Calculations with PBE in VASP 6.6.1 are used to find the pressure at which the density of Ga2Fe3Co3C (P4mm) comes to 8.18 g/cm³, to within 0.01 g/cm³. Calculations are available only at 0, 1.5, 3, 4.5 and 6 GPa.

Initially, a run is made at 4.5 GPa. It returns 8.37 g/cm³. Because pressure raises the density, a value that is too high points to 1.5 GPa as the next setting. This run gives 8.24 g/cm³.

The last two results, joined by a straight line, point to about 0.1 GPa. The nearest available setting is used, at 0 GPa, and gives 8.18 g/cm³. This satisfies the tolerance. The search therefore ends, having required three runs in total.